Here the task is to find, among 11 crystals that contain boron, a crystal with a band gap of 0.96 eV, within 0.10 eV. The band gap is calculated in VASP with G0W0@PBE, candidate by candidate. Relaxation of the crystal structures had been done with PBEsol before the present calculations.

Below, each candidate is listed with its mean atomic mass, which is already known.

| candidate | mean atomic mass (u) |
|---|---|
| B2SbAs (R3m) | 54.6 |
| AlBN2 (R3m) | 16.5 |
| Ga2InBN4 (P3m1) | 40.1 |
| Nb2B2SO7 (Cm) | 29.3 |
| Al2GaB3N6 (P31m) | 20.0 |
| AlBP2 (R3m) | 24.9 |
| GaBAs2 (P-4m2) | 57.6 |
| Al3Ga2BN6 (P31m) | 26.3 |
| ScGaB2N4 (P-42m) | 24.0 |
| ScBN2 (Pmn2_1) | 20.9 |
| Sr2BIN2 (R-3m) | 56.8 |

Among crystals that contain boron, a higher mean atomic mass has mostly gone together with a smaller band gap in earlier results, and the choice of candidates follows this trend.

The calculation for the first candidate, ScGaB2N4, yields 3.44 eV.

The value exceeds the target, so the search moves to a higher mean atomic mass, taking B2SbAs (54.6 u). Its result is 1.12 eV.

A straight line through the last two results suggests a mean atomic mass near 56.7 u. Sr2BIN2, at 56.8 u, is the nearest remaining candidate and yields 3.83 eV.

Contrary to the rule of thumb, the result for Sr2BIN2 moved away from the target. The mean atomic mass does not settle the matter, so further candidates follow. Since the value is too high, GaBAs2 is chosen next for its higher mean atomic mass of 57.6 u. It yields 0.90 eV.

This crystal is therefore the one sought, and the search ends.